Finding the share of Hg replaced by Zn at which CdHg3S4 (P-43m) reaches the wanted lattice parameter a

I wanted to find the share of Hg replaced by Zn at which CdHg3S4 (P-43m) has a lattice parameter a of 5.879 Å (tolerance 0.020 Å), so I ran SIESTA 5.4.2 with PBEsol at several settings. I can't choose the setting freely. The runs can be done at 0, 33.3, 66.7 and 100 % and at no other values.

I started at 100 % and got 5.508 Å. The value from my first run was too low, and that run had used the last setting available in that direction. That left one side only, so I tried 66.7 % and got 5.626 Å. Still not far enough, so I pushed on to 33.3 %, which gave 5.752 Å. I was heading the right way but hadn't reached the target, so I tried 0 % next. The result was 5.886 Å. So 0 % is the answer, with 5.886 Å. I needed four runs to get there. Interpolating between the runs, exactly 5.879 Å would be reached at about 1.7 %.

I have put all of these runs in a table below, in the order they were done.

```
share replaced (%)  a (Å)
100                 5.508
66.7                5.626
33.3                5.752
0                   5.886
```